We're searching for the biaxial strain in the (0001) plane that gives CuPt (P3m1) a volume per atom of 13.49 Å³, plus or minus 0.02 Å³, by running LDA in VASP 6.6.1 at several settings. The set of possible runs is limited to 0, +0.75, +1.5 and +2.25 %.

The first run, at 0 %, gives 13.15 Å³. The value so far is too low. We know that stretching a crystal usually gives it more volume, so the next setting should lie on the side that corrects this. That points to +1.5 %, which gives 13.37 Å³. If we draw a straight line through the last two runs, it reaches the target at about +2.32 %. The nearest setting we can use is +2.25 %, and that gives 13.48 Å³. That meets the target of 13.49 Å³ within the tolerance. The search took three runs in total.

To keep track, the table below lists every run so far in the order it was carried out.

```
strain (%)  volume per atom (Å³)
0                          13.15
1.5                        13.37
2.25                       13.48
```